The aim is to find the pressure at which HfNiSi (half-Heusler) has a minimum optical phonon frequency of 246 cm⁻¹, to within 1 cm⁻¹. Calculations were carried out with PBE in Quantum ESPRESSO 7.5. Calculations are available only at 0, 2, 4 and 8 GPa.

At 0 GPa, the initial calculation yields 235 cm⁻¹.

The value from the first run, taken at an end of the range, was too low. Since the search cannot go further in that direction, it proceeds to 4 GPa, where the value is 245 cm⁻¹. The tolerance is satisfied with this run, which concludes the search after two runs.